The aim is to identify the biaxial strain in the (010) plane for which the volume per atom of CuAu2Sn3 (Cm) equals 20.614 Å³ to within 0.030 Å³. This is addressed by calculations with VASP 6.6.1 at the PBEsol level. The settings accessible to the calculations are restricted to -3, -2, -1 and 0 %.

The first calculation, at 0 %, gives 21.137 Å³. Because stretching a crystal usually gives it more volume, and the current value is too high, the search was moved to −2 %. There, 20.790 Å³ was obtained. The last two runs define a straight line that meets the target near −3.0 %. The closest setting that can be used is −3 %, which gives 20.608 Å³. The result therefore agrees with the target of 20.614 Å³ within the tolerance, so no further runs were made. In total, three runs were required.

All runs described above are listed in the following table in the order in which they were performed.

| strain (%) | volume per atom (Å³) |
|---|---|
| 0 | 21.137 |
| −2 | 20.790 |
| −3 | 20.608 |